The question for AlBN2 (P-62m) is at which pressure its lattice parameter a reaches 4.882 Å, within 0.001 Å. We answer it with rev-vdW-DF2 calculations in Quantum ESPRESSO. Runs exist for 0, 1, 2 and 4 GPa and for no other settings, so the question has to be answered on this grid.

The search begins at 0 GPa, where the value is 4.900 Å.
As pressure usually shortens the lattice parameters, and the present value is too high, the search moves towards 2 GPa. With this setting we obtain 4.890 Å.
From a straight line through the two latest points, the target should lie near 3.6 GPa. The closest setting available, 4 GPa, yields 4.882 Å.
This is within the tolerance of the target, so the search ends here.